The question addressed here is which strain along [0001] under uniaxial stress gives Al3AsP2 (P3m1) a volume per atom of 21.07 Å³, with a tolerance of 0.01 Å³. The answer is obtained from SevenNet-l3i5+D3(BJ) calculations in SevenNet 0.13.0. Runs can be carried out at -1, -0.5, 0, +0.5 and +1 % only.

At 0 %, the starting point, the calculation returns 20.96 Å³. At this stage the result is too low. It is known that stretching a crystal usually gives it more volume. The search therefore moves to +0.5 %, where the calculated value is 21.01 Å³. From the last two points, a linear estimate puts the target at roughly +1.10 %. Using +1 %, the nearest available setting, the calculation gives 21.07 Å³. This result is within the tolerance, and the search ends after three runs.